Goal: pick, from 10 crystals that contain zinc, a crystal with a band gap of 1.16 eV within 0.04 eV. The band gap comes from HSE06@PBE runs in GPAW, one candidate at a time. We relax all structures with rVV10 before these calculations.

The mean atomic mass is known beforehand for each candidate:

| candidate | mean atomic mass (u) |
|---|---|
| ZnSiSe3 (Cm) | 66 |
| ZnSn3O4 (Pmm2) | 61 |
| ZnGeSn2O4 (P4/nmm) | 55 |
| ZnPbTe2 (P6_3mc) | 132 |
| ZnWO4 (I4_1/a) | 52 |
| ZnPbS2 (P6_3mc) | 84 |
| ZnSn3O4 (P4mm) | 61 |
| ZnGe3O4 (Pmm2) | 43 |
| HfZnGe2O5 (P3m1) | 52 |
| ZnPbS2 (P-6m2) | 84 |

Earlier results show a trend within crystals that contain zinc. A higher mean atomic mass mostly comes with a smaller band gap, which points to the next candidate. Starting with ZnGeSn2O4, we obtain 1.56 eV. Too high. The next choice is ZnSiSe3, with a higher mean atomic mass of 66 u, and it returns 1.18 eV. The result lies within the tolerance, so this is the crystal we look for, found after two runs.